The task is to find the share of Sc replaced by Ga at which ScAlN2 (R-3m) has a mean nearest-neighbour distance of 2.071 Å. A deviation of 0.001 Å is allowed. Each run uses PBE in VASP 6.6.1. Settings in between cannot be run. The allowed settings are 0, 25, 50, 75 and 100 %.

The first setting tried is 75 %. It yields 2.074 Å. This value is too high. One run does not show which way to go. So we make a second run at 25 %. It gives 2.103 Å. The result drifted from the target. So we turn around and run at 100 %. It gives 2.071 Å. This result matches 2.071 Å within the tolerance. So the search is complete.